For C (diamond), the biaxial strain in the (001) plane giving a mean nearest-neighbour distance of 1.5408 Å within 0.0010 Å is sought through CHGNet 0.3.0 calculations in the chgnet package. The accessible settings are limited to -2, -1, 0, +1 and +2 %.

At 0 %, the initial calculation yields 1.5470 Å. Because stretching a crystal usually moves its atoms apart, a result that is too high points to -2 % as the next setting. This run gives 1.5356 Å. Next comes -1 %, the setting closest to the linear estimate of about -1.1 %. It gives 1.5402 Å. This value is within the tolerance, and the search stops here after three runs.